## Biaxial strain in the (001) plane needed to reach a target mean nearest-neighbour distance for ScGeSbTe4 (Cmme)

At which biaxial strain in the (001) plane does the mean nearest-neighbour distance of ScGeSbTe4 (Cmme) reach 2.938 Å, within 0.002 Å? Calculations with MACE-MPA-0 in MACE answer this. Sampling is restricted to -0.8, 0, +0.8 and +1.6 %, with nothing in between.

A first calculation at 0 % returns 2.954 Å. Next is -0.8 %, chosen because stretching a crystal usually moves its atoms apart and the value so far is too high. It gives 2.939 Å. The target of 2.938 Å is met within the tolerance, and the search is complete after two runs.